**Adjusting biaxial strain in the (100) plane to reach a target volume per atom for CoNi2RuSi8 (P4mm)**

Goal: a volume per atom of 13.276 Å³ for CoNi2RuSi8 (P4mm), within 0.030 Å³, by adjusting the biaxial strain in the (100) plane. All runs use PET-OMat-S in UPET 0.3.1. The available settings are -4.5, -3, -1.5 and 0 %. I cannot run the calculation at any other value.

My first run is at 0 % and gives 13.645 Å³. So far the result has been too high. Stretching a crystal usually gives it more volume, which is why I chose -1.5 % for the next run. The result was 13.465 Å³. The straight line through the last two results crosses the target at about -3.1 %. At the nearest setting, -3 %, I get 13.282 Å³. The search is complete after three runs, as the result falls within the tolerance.